The goal is a crystal with a formation energy of -0.6606 eV/atom, within 0.0700 eV/atom. The candidates are 12 crystals that contain nitrogen. We compute them one after another with r2SCAN in the unnamed code. The following table lists the mean nearest-neighbour distance of every candidate from earlier calculations.

```
candidate             mean nearest-neighbour distance (Å)
Sc4AlN5 (Immm)                                      2.176
LaHfNO2 (I2_12_12_1)                                2.175
ZrHf6C4N3 (R3m)                                     2.276
TiRuCN (P3m1)                                       2.021
TiW3N4 (P-6m2)                                      2.144
TaMoN2 (Pmm2)                                       2.193
ZnN (zinc blende)                                   1.959
Hf2NbCN2 (P3m1)                                     2.228
TiSi4GeN8 (Pm)                                      1.749
VMo3N4 (P-3m1)                                      2.131
TiTa2Nb2N5 (I4/mmm)                                 2.144
TiNb2N3 (Cmcm)                                      2.172
```

Previous results on crystals that contain nitrogen indicate that the formation energy is mostly lower where the mean nearest-neighbour distance is larger. The search relies on this trend.

Our first candidate, TaMoN2, yields -0.8769 eV/atom. The value lies below the target, so we move to a smaller mean nearest-neighbour distance. TiW3N4 has 2.144 Å and gives -0.6628 eV/atom. The target is met by TiW3N4, with -0.6628 eV/atom. The search used two runs in total.